Share of Pb replaced by Si needed to reach a target density in YAgPb (P-62m)

The task is to find the share of Pb replaced by Si at which YAgPb (P-62m) has a density of 9.087 g/cm³, to within 0.100 g/cm³. The calculations use PET-MAD-S 1.6 in UPET. The data set covers the settings 0, 33.3, 66.7 and 100 % and no others.

At 100 %, the starting point, the result is 6.203 g/cm³.

Run one used an extreme setting and fell short of the target. With only one direction left to try, 66.7 % came next and gave 7.338 g/cm³.

A straight line through the last two runs reaches the target at about 15 %. The nearest available setting is 0 %, which gives 9.094 g/cm³.

That result is close enough to the target of 9.087 g/cm³, and no further runs are needed.